The question is which of 12 sheets that contain sulfur has an energy above the bulk of 0.346 J/m². A tolerance of 0.008 J/m² is allowed. Each candidate is calculated one at a time with r2SCAN+D3(BJ) in VASP 6.6.1.

Earlier calculations give the mean nearest-neighbour distance of each candidate. The table lists these values.

| candidate | form | mean nearest-neighbour distance (Å) |
|---|---|---|
| GaIn2SeS3 | 2 layers | 2.45 |
| ZrS2 | 4 layers | 2.56 |
| ZrSn2S6 | single layer | 2.56 |
| SnS2 | 5 layers | 2.57 |
| Sn2SeS3 | 2 layers | 2.59 |
| HfS2 | 2 layers | 2.54 |
| W3SeS5 | 2 layers | 2.42 |
| WMoSeS3 | 3 layers | 2.42 |
| Zr2Se3S | single layer | 2.63 |
| In4TeSe2S | single layer | 2.63 |
| TaNbPdS6 | 2 layers | 2.40 |
| ZnIn2S4 | single layer | 2.41 |

The choice rests on earlier results for sheets that contain sulfur. There, a larger mean nearest-neighbour distance mostly comes with a lower energy above the bulk.

The search begins with WMoSeS3. It gives 0.484 J/m². The value is too high. We choose HfS2, whose mean nearest-neighbour distance is larger, at 2.54 Å. It returns 0.345 J/m². This crystal meets the target of 0.346 J/m². The search stops here.